## Tuning the volume per atom of Zn2SeS (P-4m2) through the biaxial strain in the (100) plane

This section searches for the biaxial strain in the (100) plane at which Zn2SeS (P-4m2) has a volume per atom of 21.176 Å³, within 0.060 Å³. The runs use PBEsol in VASP 6.6.1. No values are stored for settings other than -1.5, 0, +1.5 and +3 %.

At −1.5 %, the starting run gives 20.403 Å³. It is known that stretching a crystal usually gives it more volume. With the current value too low, the next setting is 0 %, and it gives 20.776 Å³. Following a straight line through the last two points, the target should be reached near +1.6 %. At +1.5 %, the closest available setting, the result is 21.172 Å³. With the target of 21.176 Å³ met within the tolerance, the search ends.